We search 10 crystals that contain phosphorus for one with a band gap of 2.52 eV within 0.06 eV, calculating the band gap with LDA in SIESTA for one candidate at a time. Before these calculations, the crystal structures are relaxed with PBEsol. Each candidate's mean atomic mass, known in advance, appears in the table below.

| candidate | mean atomic mass (u) |
|---|---|
| Nb4AsP3 (Cm) | 67 |
| ZnGeP2 (I-42d) | 50 |
| Al2GaIn2As2P3 (Pm) | 60 |
| Au6AsPO8 (P23) | 88 |
| Al3GaAs3P (R3m) | 51 |
| Cs2Ni3P2I2 (Fmm2) | 84 |
| Na2PS3 (C2/m) | 29 |
| AlP (zinc blende) | 29 |
| Al4AsP3 (Pm) | 34 |
| Al6SbAsP4 (Cm) | 40 |

The choice follows a trend from earlier results for crystals that contain phosphorus: those with a higher mean atomic mass mostly show a smaller band gap.

The first candidate, Cs2Ni3P2I2, gives 1.16 eV. The value falls short of the target, and we choose Al6SbAsP4, whose mean atomic mass is lower at 40 u. It gives 1.04 eV. For Al6SbAsP4, the value departs from the target instead of approaching it, so mean atomic mass only partly guides the choice. We proceed with further candidates. Being below the target, this points to a crystal with a lower mean atomic mass, and Na2PS3, at 29 u, yields 2.56 eV. This crystal is the one sought, and the search ends.